Calculations with PBEsol, run in GPAW 26.7.0, are used to find the biaxial strain in the (001) plane at which K2LiVS4 (Fddd) has a volume per atom of 25.526 Å³ to within 0.070 Å³. Calculations are restricted to -2, -1, 0, +1 and +2 %, with no values in between.

First run: 24.889 Å³ at 0 %.

Because stretching a crystal usually gives it more volume, a value that is too low points towards +1 %. That setting yields 25.223 Å³.

From the last two runs, a linear estimate places the target at roughly +1.9 %. The run at +2 %, the nearest setting, yields 25.560 Å³.

That is close enough to 25.526 Å³, and the search finishes here.